## Screening crystals that contain ruthenium for a target net spin moment per atom

We are looking for a crystal among 16 crystals that contain ruthenium whose net spin moment per atom is 1.003 μB, to within 0.040 μB. Each candidate is calculated with PBE in VASP, one after the other. Below are the values of mean nearest-neighbour distance for all candidates, as obtained in earlier calculations.

| candidate | structure | mean nearest-neighbour distance (Å) |
|---|---|---|
| Ti2IrRuO8 | Cmm2 | 1.95 |
| FeRuSb2O6 | C2/m | 2.01 |
| MnCo2Ni2Pt2Ru | P4/mmm | 2.54 |
| BaSrHfRuO6 | F-43m | 2.19 |
| NbMnRu2 | Heusler | 2.68 |
| CoRu2W | P-6m2 | 2.61 |
| Ti2AlRuO6 | R3 | 1.94 |
| HfNbRu2O8 | C2/m | 2.01 |
| Fe2RuBiO6 | R3 | 2.00 |
| TiIrRu2O8 | Pmmm | 1.97 |
| MnFe2Ni7Ru2 | Pmmm | 2.51 |
| BaRu2PbO6 | I-42m | 2.15 |
| ErNiRuSi2 | I-4m2 | 2.50 |
| Sc2FeRuO6 | R3 | 2.02 |
| Co5Ru3 | P-6m2 | 2.53 |
| FeRuBi2O6 | Cm | 2.03 |

We let earlier results guide the search. For crystals that contain ruthenium, those with a larger mean nearest-neighbour distance have mostly shown a larger net spin moment per atom.

We started with MnCo2Ni2Pt2Ru, which gives 1.112 μB.

The result is above the target, which points to a crystal with a smaller mean nearest-neighbour distance. Next is ErNiRuSi2 (2.50 Å), giving 0.511 μB.

This falls short of the target. A candidate with a larger mean nearest-neighbour distance is needed, and Co5Ru3, with a mean nearest-neighbour distance of 2.53 Å, gives 1.010 μB.

This crystal meets the target within the tolerance, so no further candidates were needed after three runs.